This section determines the biaxial strain in the (11-20) plane that brings the volume per atom of SiC (P3m1) to 10.47 Å³, to within 0.02 Å³, using r2SCAN as implemented in VASP. Calculations are available only at the settings 0, +0.75, +1.5 and +2.25 %.

A first calculation at +1.5 % gives a value of 10.59 Å³.

At this stage the value was too high. It is known that stretching a crystal usually gives it more volume. The search therefore turned to 0 %, and the result was 10.32 Å³.

The last two results, joined by a straight line, point to about +0.83 %. Since the nearest available setting is +0.75 %, the next run is made there. It gives 10.46 Å³.

This is close enough to the target of 10.47 Å³, and the search stops.

All of the runs described so far are collected in the following table in the order in which they were made.

| strain (%) | volume per atom (Å³) |
|---|---|
| 1.5 | 10.59 |
| 0 | 10.32 |
| 0.75 | 10.46 |